## The mean nearest-neighbour distance of Pt (hcp) as a function of thickness of a film with (11-20) faces

We ask at which thickness of a film with (11-20) faces the mean nearest-neighbour distance of Pt (hcp) reaches 2.6364 Å, within 0.0020 Å, and answer with PBE calculations in VASP. Runs are available at 5.5, 6.9, 8.3 and 9.7 Å and at no other setting.

A first calculation at 6.9 Å gives 2.6079 Å.

The first value falls below the target, and a single run leaves the direction open. A run at 9.7 Å gives 2.6374 Å.

This is within the tolerance, so the search ends.